## A search over films that contain oxygen for a target electron affinity

Among 12 films that contain oxygen, which one has an electron affinity close to 4.466 eV? We accept anything within 0.100 eV. Each run is an r2SCAN calculation in GPAW.

Earlier calculations already give the band gap for each candidate. The table shows them.

```
candidate,crystal structure,film,band gap (eV)
In2O3(100),C2/m,17.4 Å,1.3
BaCuO2(001),Cmcm,8.0 Å,0.8
NbAlO4(001),C2/m,6.2 Å,4.1
Au2O3(010),Fdd2,6.4 Å,0.4
BaWO4(110),I4_1/amd,8.5 Å,4.7
TiGeO4(100),I-4m2,7.4 Å,3.4
SiO2(100),I4_1/amd,3.5 Å,6.0
TiO2(001),Pbcn,4.9 Å,2.9
InHO2(100),Pmn2_1,6.7 Å,2.2
SnSiO4(010),P2_12_12,4.9 Å,3.7
BaO2(001),I4/mmm,10.3 Å,2.8
ZrHfO4(010),Pc,5.0 Å,3.9
```

Here is a rule of thumb for films that contain oxygen. When the band gap is larger, the electron affinity is mostly smaller. Earlier results support this, and we use it to choose. The search begins with TiGeO4(100). Its electron affinity is 4.182 eV. That is too low. So we want a crystal whose band gap is smaller. We take TiO2(001), with a band gap of 2.9 eV. It gives 4.405 eV. That is close enough to the target. This crystal is the one, and it took two runs to find.